### Search among single layers for a crystal with a prescribed electron affinity

The question addressed was which of 11 single layers attains an electron affinity of 3.145 eV, within 0.100 eV. The electron affinity was calculated successively for single candidates, using PBE+D3 with CP2K.

Values of band gap from earlier calculations are collected below for all candidates.

```
candidate	band gap (eV)
InBi2SbS6	1.4
GaP	1.1
As	0.6
AlClO	5.9
Bi2Te3	1.0
Al3BN4	3.3
Bi2S3	1.1
BaSnF4	4.3
SnSeS	0.9
CdI2	2.5
GeSe2	0.0
```

Since, for single layers, a larger band gap has mostly been accompanied by a smaller electron affinity in earlier results, candidates are chosen with this in view. A first calculation for Bi2S3 gave 5.579 eV. Since the last result was too high, a candidate with a larger band gap was taken. For Al3BN4 (3.3 eV), 2.044 eV was obtained. A linear estimate from the last two results indicated a band gap of about 2.6 eV. The nearest remaining candidate, CdI2 (2.5 eV), yielded 3.963 eV. The search was stopped after three runs. As follows from the results collected and the rule applied, the wanted crystal should have a band gap between 2.5 eV and 3.3 eV. No candidate in this interval remains to be tried. Of the values obtained, 3.963 eV for CdI2 came closest to 3.145 eV.